Target: an elastic constant C12 of 44.1 GPa, within 1.0 GPa. Candidates: 11 crystals with the rock-salt structure. Method: MACE-MPA-0+D3(BJ) in MACE, one candidate per run. The table lists the mean nearest-neighbour distance of every candidate, taken from earlier calculations.

<table>
<tr><th>candidate</th><th>mean nearest-neighbour distance (Å)</th></tr>
<tr><td>CaS</td><td>2.8226</td></tr>
<tr><td>RbF</td><td>2.8196</td></tr>
<tr><td>BaSe</td><td>3.3002</td></tr>
<tr><td>BaO</td><td>2.7716</td></tr>
<tr><td>MgS</td><td>2.5709</td></tr>
<tr><td>CaO</td><td>2.3926</td></tr>
<tr><td>BaS</td><td>3.1995</td></tr>
<tr><td>KF</td><td>2.6751</td></tr>
<tr><td>SrS</td><td>2.9940</td></tr>
<tr><td>SrO</td><td>2.5765</td></tr>
<tr><td>CsF</td><td>3.0136</td></tr>
</table>

For crystals with the rock-salt structure, earlier results link a larger mean nearest-neighbour distance to a lower elastic constant C12 in most cases. Candidates are chosen with this in mind.

The search starts with BaSe, which gives 17.3 GPa.

This is too low, so the next candidate has a smaller mean nearest-neighbour distance: CaS, with 2.8226 Å. It gives 20.5 GPa.

Since the value is below the target, the search moves to a smaller mean nearest-neighbour distance. CaO, at 2.3926 Å, yields 57.2 GPa.

Linear estimate from the last two results: a mean nearest-neighbour distance of about 2.5461 Å. The closest remaining candidate is MgS, at 2.5709 Å. Result: 47.0 GPa.

The last two results define a straight line that reaches the target at a mean nearest-neighbour distance of about 2.6216 Å. The next candidate, SrO (2.5765 Å), gives 43.7 GPa.

The crystal meets the criterion, so no further candidate is needed. Total: five runs.